At which share of Te replaced by Se does the volume per atom of MgCdTe2 (I-42d) reach 33.824 Å³, within 0.300 Å³? This is determined by calculations with PBEsol in VASP. No settings other than 0, 25, 50, 75 and 100 % were considered in the calculations.

At 25 %, the first run yields 32.002 Å³. The result lies below the target. To find the direction, a second run is performed at 50 %, which yields 30.321 Å³. Since the last step was in the wrong direction, the next run is made at 0 %, on the opposite side. It yields 33.791 Å³. The target 33.824 Å³ is thereby reached within the tolerance, and no further runs were made.